Among 13 point defects in crystals that contain indium, the one with a change in volume per atom of 1.65 %, within 0.20 %, was sought by calculating one candidate after another with PBE+D3(BJ) in Quantum ESPRESSO.

Earlier calculations give the distance to the site's neighbours of every candidate, and these values are collected in the following table.

| candidate | crystal structure | defect | mean distance to neighbours (Å) |
|---|---|---|---|
| Ga3InSe2S2 | P3m1 | 25% Br | 2.76 |
| GaInTeSe | R3m | 14.3% Br | 2.79 |
| Ga2In2TeSe3 | P3m1 | 16.7% P | 2.53 |
| GaIn3Te4 | P3m1 | Pb-doped, cell of 32 atoms | 2.99 |
| In4Te2SeS | P3m1 | Sb-doped, cell of 32 atoms | 2.79 |
| In8Te2Se3S3 | P3m1 | 4.17% Pb | 2.87 |
| Ga3InTe4 | P3m1 | 25% P | 2.40 |
| In2SeS | R3m | Br-doped, cell of 32 atoms | 2.87 |
| GaInSe2 | R3m | Sb-doped, cell of 28 atoms | 2.76 |
| In2BiSb | P4mm | Te-doped, cell of 32 atoms | 3.03 |
| GaIn3TeSe3 | P3m1 | 16.7% As | 2.61 |
| In4Se3S | P3m1 | Zn-doped, cell of 32 atoms | 2.46 |
| AlInAs2 | P-4m2 | 25% Si | 2.53 |

Earlier results for point defects in crystals that contain indium show that those with a larger distance to the site's neighbours mostly have a larger change in volume per atom, and this guided the choice of candidates.

The first calculation, for Sb-doped GaInSe2, gives a change in volume per atom of 0.74 %.

Since the result lies below the target, the next candidate has a larger distance to the site's neighbours. It is GaInTeSe with 14.3% Br, at 2.79 Å, and it gives 1.76 %.

This is the crystal the search was looking for, so no further candidates were examined.